Problem: at which share of N replaced by C does the volume per atom of HfN (rock salt) reach 11.944 Å³, within 0.040 Å³? Calculations with PET-OMat-S in UPET answer this. Runs can be carried out at 0, 33.3, 66.7 and 100 % and at no other setting.

First run: 100 %, result 12.523 Å³. The first run, made at the end of the available range, gave too high a value. This leaves the settings on one side only. Of these, 33.3 % is next, and it yields 11.971 Å³. The tolerance is met, so no further run is needed.